# Search over biaxial strain in the (0001) plane for a given band gap of BN (P6_3/mmc)

This search determines the biaxial strain in the (0001) plane that gives BN (P6_3/mmc) a band gap of 3.71 eV within 0.02 eV. Each run is a rev-vdW-DF2 calculation in Quantum ESPRESSO. Results can be obtained for -2.4, -1.2, 0, +1.2 and +2.4 %, and for no setting in between or beyond.

A first run at 0 % yields 3.50 eV.

The value is too low. A single run gives no direction, so a second run follows at +1.2 %, giving 3.41 eV.

Fitting a straight line to the last two results puts the target near -2.8 %. The run is made at -2.4 %, the nearest available setting, giving 3.70 eV.

The result lies close enough to the target of 3.71 eV, so no further run is needed.